## Locating a target maximum gap near the Fermi level among antimony-doped crystals

Among 16 antimony-doped crystals, one with a maximum gap near the Fermi level of 0.78 eV, within 0.06 eV, is sought. Candidates are calculated one at a time with PBE in GPAW 26.7.0. The following table gives, for each candidate, the distance to the site's neighbours obtained in earlier calculations.

| candidate | crystal structure | defect | mean distance to neighbours (Å) |
|---|---|---|---|
| TiSiC2 | P3m1 | Sb-doped, cell of 32 atoms | 2.1103 |
| Si5Ge | P3m1 | Sb-doped, cell of 36 atoms | 2.5864 |
| MoS2 | – | Sb-doped, sheet, cell of 36 atoms | 2.5841 |
| Cd2HgS3 | Imm2 | Sb-doped, cell of 30 atoms | 2.7430 |
| As2Se3 | – | Sb-doped, sheet, cell of 30 atoms | 2.7491 |
| SiGeO4 | P-42_1m | Sb-doped, cell of 24 atoms | 2.0321 |
| MgPb2SeS2 | Immm | Sb-doped, cell of 30 atoms | 2.8340 |
| ZnGeO3 | R-3 | Sb-doped, cell of 40 atoms | 2.0452 |
| TiMnO3 | R-3 | Sb-doped, cell of 40 atoms | 2.1448 |
| BAs | zinc blende | Sb-doped, cell of 32 atoms | 2.2183 |
| Si4GeC5 | P3m1 | Sb-doped, cell of 40 atoms | 2.0687 |
| Ge3TeSeS | Cm | Sb-doped, cell of 24 atoms | 2.7693 |
| CdS | NiAs type | Sb-doped, cell of 36 atoms | 2.7765 |
| SiGe | R3m | Sb-doped, cell of 42 atoms | 2.6261 |
| CdTe | zinc blende | Sb-doped, cell of 32 atoms | 2.7785 |
| Ge2SnTe2Se | P3m1 | Sb-doped, cell of 24 atoms | 2.9576 |

Since earlier results for antimony-doped crystals mostly pair a larger distance to the site's neighbours with a smaller maximum gap near the Fermi level, the search is steered accordingly.

Starting with Sb-doped TiSiC2, the result is 0.99 eV.

Since the result is too high, Sb-doped BAs is taken next, with its larger distance to the site's neighbours of 2.2183 Å. It gives 1.17 eV.

The rule of thumb fails for Sb-doped BAs, whose result moved away from the target, so more than the distance to the site's neighbours is at work. The search goes on. Since the result lies above the target, the next candidate should have a larger distance to the site's neighbours. The choice is Sb-doped MoS2 (2.5841 Å), giving 0.76 eV.

The crystal sought is thus found, its value meeting the target of 0.78 eV within the tolerance.